## The biaxial strain in the (0001) plane at which Li6BiP (P-6m2) reaches a target volume per atom

We look for the biaxial strain in the (0001) plane that brings the volume per atom of Li6BiP (P-6m2) to 17.5 Å³ within 0.1 Å³, using PBE in GPAW 26.7.0. Runs are possible at -1.5, -0.75, 0, +0.75 and +1.5 %, and at no other setting.

We start at 0 % and obtain 18.0 Å³. We know that stretching a crystal usually gives it more volume. With the current value too high, this points to -0.75 %, which yields 17.8 Å³.

A linear estimate puts the target at about -1.88 %. The closest available setting is -1.5 %, which yields 17.5 Å³. With this run the target 17.5 Å³ is met within the tolerance. The search is complete after three runs.

The following table collects the runs in the sequence in which they are carried out.

| strain (%) | volume per atom (Å³) |
|---|---|
| 0 | 18.0 |
| -0.75 | 17.8 |
| -1.5 | 17.5 |